# Matching a target work function within a set of films with (0001) faces

Target: a work function of 3.990 eV, within 0.060 eV, among 12 films with (0001) faces. Candidates are calculated one at a time with LDA in SIESTA.

The table below lists the mean nearest-neighbour distance of every candidate, taken from earlier calculations.

| candidate | crystal structure | film | mean nearest-neighbour distance (Å) |
|---|---|---|---|
| Tl3Cd2(0001) | – | 14 Å, Cd at the surface | 3.172 |
| Mg3Ag3Au2(0001) | – | 10 Å, Mg at the surface | 2.807 |
| Ag3Au(0001) | – | 10 Å, Ag at the surface | 2.825 |
| Ni3S2(0001) | R32 | 4.7 Å | 2.163 |
| In3Ni2(0001) | P-3m1 | 15.8 Å | 2.595 |
| Ti3Sn(0001) | – | 7 Å, Sn at the surface | 2.809 |
| Ag3Au2(0001) | R-3m | 11.8 Å | 2.847 |
| Ni3Sn(0001) | P6_3/mmc | 8.4 Å | 2.479 |
| In3Ag3Au2(0001) | – | 10 Å, In at the surface | 2.880 |
| Al2Tl3(0001) | – | 14 Å, Al at the surface | 3.081 |
| Co3Cu2(0001) | – | 10 Å, Cu at the surface | 2.414 |
| RhRu2(0001) | CdI2 type | 13.2 Å | 2.610 |

Guide for the choice: in earlier results on films with (0001) faces, those with a larger mean nearest-neighbour distance mostly had a smaller work function.

Candidate 1, Al2Tl3(0001): work function 4.102 eV.

A candidate with a larger mean nearest-neighbour distance should bring the value down. The next one is Tl3Cd2(0001), whose mean nearest-neighbour distance is 3.172 Å, and it gives 3.938 eV.

With a target of 3.990 eV, this crystal meets the criterion, and no further crystals are needed.